The question is which biaxial strain in the (001) plane gives TaNb3N4 (Imm2) a mean nearest-neighbour distance of 2.1888 Å, with a tolerance of 0.0020 Å. PBEsol calculations in VASP 6.6.1 settle it. Runs are restricted to -2.4, -1.2, 0, +1.2 and +2.4 %, and the search is confined to these settings.

First, +1.2 %: the run gives 2.1942 Å. It is known that stretching a crystal usually moves its atoms apart. Because the current value is too high, the next run used 0 % and obtained 2.1874 Å. Since the result is within the tolerance, the search ends.